Target: a lattice parameter a of 5.7819 Å for AgCl (rock salt), within 0.0100 Å. The setting varied is share of Cl replaced by Br, and each run is carried out with PBE in VASP. Only the settings 0, 25, 50, 75 and 100 % are available for runs in this workflow.

The search begins with a run at 0 %. The result is 5.6052 Å. With the first run at the limit of the range giving too low a value, the remaining settings all lie on one side of it. Of these, 25 % is taken next. The result is 5.6692 Å. Drawing a straight line through the two most recent points suggests about 69 %. The closest setting that can be used is 75 %, yielding 5.7855 Å. That is within the tolerance of the target value, and no further runs are needed.